Selecting one of the crystals of three elements by its mean nearest-neighbour distance

Among 11 crystals of three elements, I looked for one with a mean nearest-neighbour distance of 1.8252 Å within 0.0300 Å, calculating the mean nearest-neighbour distance with RPBE in SIESTA 5.4.2 for one candidate at a time. The mean atomic mass of each candidate is already known and is listed in the table below.

\begin{tabular}{lr}
\hline
candidate & mean atomic mass (u) \\
\hline
Ga2SbP (P3m1) & 73.0 \\
SiGeO4 (C222\_1) & 27.5 \\
Mg2PbSe3 (P-3m1) & 82.1 \\
Mg2SiO4 (spinel) & 20.1 \\
Mg2TeS (R3m) & 52.1 \\
Zr3HfN4 (P-3m1) & 63.5 \\
BaSnO3 (cubic perovskite) & 60.8 \\
Re2WMo5 (P-4m2) & 129.5 \\
YScO3 (R3) & 36.4 \\
In4AsP3 (P-43m) & 78.4 \\
CrMoN2 (Pmm2) & 44.0 \\
\hline
\end{tabular}

Within crystals of three elements, earlier calculations show that the mean nearest-neighbour distance mostly rises together with the mean atomic mass, such that a higher mean atomic mass means a larger mean nearest-neighbour distance. The search followed this trend. I started the search with Zr3HfN4, whose mean nearest-neighbour distance came out as 2.3030 Å. Since the result is above the target, the next candidate was Mg2SiO4, with a lower mean atomic mass of 20.1 u. This gave 1.8146 Å. This matches the target of 1.8252 Å within the tolerance, so the search ended here after two runs.